Among 13 crystals that contain scandium, I looked for one with an elastic constant C12 of 116 GPa (within 4 GPa), calculating candidates one by one with PET-OMat-S in UPET.

The table below gives the mean nearest-neighbour distance of the candidates, taken from earlier calculations.

\begin{tabular}{lrr}
\hline
candidate & structure & mean nearest-neighbour distance (Å) \\
\hline
ScZn2CuSe4 & I-42m & 2.48 \\
ScAuTe2 & R3m & 2.77 \\
ScIn3N4 & Pm-3m & 2.33 \\
ScV2N2Cl & P-6m2 & 2.09 \\
ScRuBi2O6 & R3 & 2.13 \\
ScGa3C3 & P6\_3/mmc & 2.10 \\
ScMn2BiO6 & R3 & 2.04 \\
NaScInHg & P4/nmm & 3.08 \\
ScN & rock salt & 2.26 \\
ScTlAg2S4 & I-4 & 2.51 \\
Sc3InN4 & R-3m & 2.27 \\
Sc2AlSb3 & P-6m2 & 2.92 \\
Y2Sc2GaN5 & R3m & 2.30 \\
\hline
\end{tabular}

The choice of the next candidate is guided by earlier results for crystals that contain scandium, in which a larger mean nearest-neighbour distance mostly coincided with a lower elastic constant C12.

For the first candidate, ScTlAg2S4, the elastic constant C12 comes out as 48 GPa.

The value is too low. Moving to a smaller mean nearest-neighbour distance, the next candidate was ScV2N2Cl, with 2.09 Å, and it gave 61 GPa.

Since the result is below the target, I chose a crystal with a smaller mean nearest-neighbour distance, namely ScMn2BiO6 (2.04 Å), which gave 117 GPa.

That matches the target of 116 GPa, so this crystal is the one looked for.